Among 11 crystals of space group P-4m2, I looked for one with a minimum optical phonon frequency of 19.11 cm⁻¹, within 2.00 cm⁻¹, calculating one at a time with EAM in LAMMPS. Earlier calculations already give the mean nearest-neighbour distance of every candidate, listed below.

| candidate | mean nearest-neighbour distance (Å) |
|---|---|
| Fe2Co3Au3 | 2.622 |
| Fe2Ni3Pt3 | 2.550 |
| FeCo3Pt4 | 2.570 |
| FePd3Pt4 | 2.706 |
| Co3Ni3Pt2 | 2.542 |
| Fe2Co3Pt3 | 2.567 |
| Mg3Au8Pd | 2.801 |
| Co2Ni3Cu3 | 2.507 |
| Fe2Co3Pd3 | 2.593 |
| Fe2Co3Cu3 | 2.528 |
| AlFeCo3Pd3 | 2.653 |

Among crystals of space group P-4m2, a larger mean nearest-neighbour distance has mostly gone with a lower minimum optical phonon frequency in earlier results. That steered which candidate I picked next.

Starting with Fe2Co3Au3, I got a minimum optical phonon frequency of 75.83 cm⁻¹. That is too high, so the next candidate needed a larger mean nearest-neighbour distance: Mg3Au8Pd, with 2.801 Å. It gave 18.77 cm⁻¹. This one fits, and the search ended after two runs.